This search aimed to find, among 14 crystals that contain gallium, one whose minimum direct gap came within 0.10 eV of 0.89 eV. Each candidate was calculated in turn with LDA using VASP. Before the search, the volume per atom of every candidate was available from earlier work, and these values were tabulated as follows.

```
candidate    structure  volume per atom (Å³)
GaInTe3         Cmc2_1                  30.4
Ga7AsP6            R3m                  20.0
AlGaO3             R3c                   8.9
GaIn7As2P6          Pm                  24.8
Ga2CdTe4           I-4                  30.4
Ga4TeSe2S          R3m                  23.9
Al3GaAsP3          R3m                  20.6
La2AlGaO6         C2/m                  11.0
GaIn3Te2Se2         Cm                  30.0
GaInBN3           P3m1                  10.5
Ga3As2P           Imm2                  21.2
GaN          rock salt                   9.2
Ga6AsP5          P-4m2                  20.0
Al2GaN3           Imm2                  10.6
```

For crystals that contain gallium, a larger volume per atom had mostly coincided with a smaller minimum direct gap in earlier results, so candidates were selected with this in mind.

1. The search began with GaIn7As2P6, which gave 0.36 eV.
2. This was too low, so a crystal with a smaller volume per atom was tried next: Ga3As2P, with a volume per atom of 21.2 Å³. It gave 0.93 eV.

With this result the crystal being looked for had been found, after two runs.